## Search over biaxial strain in the (001) plane for a target minimum direct gap of Ca2Mg2OF6 (Pmmn)

At which biaxial strain in the (001) plane does the minimum direct gap of Ca2Mg2OF6 (Pmmn) reach 4.878 eV, within 0.010 eV? Calculations with PBE+D3(BJ) in SIESTA are used to find it. Geometries were taken from a prior relaxation with PBEsol. No settings other than -2, -1, 0, +1 and +2 % can be run.

The first run, at 0 %, gives 4.766 eV. Too low. To find the direction, a second run follows at -1 %, giving 4.824 eV. A straight line through the last two runs reaches the target at about -1.9 %. The nearest available setting is -2 %, which gives 4.876 eV. The target of 4.878 eV is reached at -2 %, with 4.876 eV, after three runs.